This search concerns Nb2N (P-31m): which share of N replaced by C gives a formation energy of -0.590 eV/atom, within 0.030 eV/atom? Each run is a PBEsol calculation in GPAW. Only the settings 0, 33.3, 66.7 and 100 % are available, so the search is limited to these values.

First setting: 66.7 %. Result: -0.763 eV/atom. Since the value is too low and one run cannot tell the direction, we also run at 0 %. The result is -1.102 eV/atom. Since the step went the wrong way, we run at 100 % on the opposite side and get -0.575 eV/atom. The result matches the target within the tolerance, so we stop here. For exactly -0.590 eV/atom, interpolation between the runs suggests a setting of about 97.3 %.